Which of 9 crystals of space group I-4 that contain tellurium has a band gap of 1.67 eV, within 0.04 eV? The band gap is calculated with HSE06@PBE in GPAW 26.7.0, one candidate at a time. Relaxation of the structures had been done with PBE ahead of these runs. For guidance, the known mean atomic mass of each candidate appears in the following table.

| candidate | mean atomic mass (u) |
|---|---|
| Ga2HgTe4 | 121.49 |
| Zn4TeSe2S | 72.39 |
| In2CdTe4 | 121.78 |
| Al2CdTe4 | 96.68 |
| Li2CdSiTe4 | 83.10 |
| ZnIn2Te4 | 115.06 |
| AlGaAg2Te4 | 102.86 |
| ZnCd2HgTe4 | 125.15 |
| Ga2CdTe4 | 108.89 |

Guiding the choice is a trend from earlier results for crystals of space group I-4 that contain tellurium: those with a higher mean atomic mass mostly have a smaller band gap.

1. A first calculation, for ZnIn2Te4, returns 1.44 eV.
2. Below target, so the search moves to a lower mean atomic mass: Ga2CdTe4 at 108.89 u gives 1.66 eV.

That matches the target of 1.67 eV, so this is the crystal the search was looking for. Total: two runs.